One candidate at a time, the density of 11 crystals of space group C2/m is calculated with LDA in CP2K until one comes to 6.4 g/cm³, within 0.1 g/cm³. For all candidates, the mean atomic mass is known beforehand:

| candidate | mean atomic mass (u) |
|---|---|
| Mg5ZnO6 | 23.6 |
| Ga3Tl5 | 153.9 |
| AlPN2 | 21.5 |
| Ge6Te3Se2S | 84.0 |
| InBiSe3 | 112.1 |
| V2SeS | 53.2 |
| AsPTe3 | 97.7 |
| YAl2GaN4 | 33.6 |
| Al4GeO8 | 23.7 |
| CdSnO3 | 55.8 |
| GaInSbP | 84.3 |

Among crystals of space group C2/m, a higher mean atomic mass mostly goes with a higher density, according to earlier results. The search uses this.

For CdSnO3, the first candidate, the density comes out as 6.9 g/cm³.

Too high. The next choice is V2SeS, whose mean atomic mass is lower at 53.2 u. It yields 6.4 g/cm³.

It matches the target of 6.4 g/cm³. Search complete after two runs.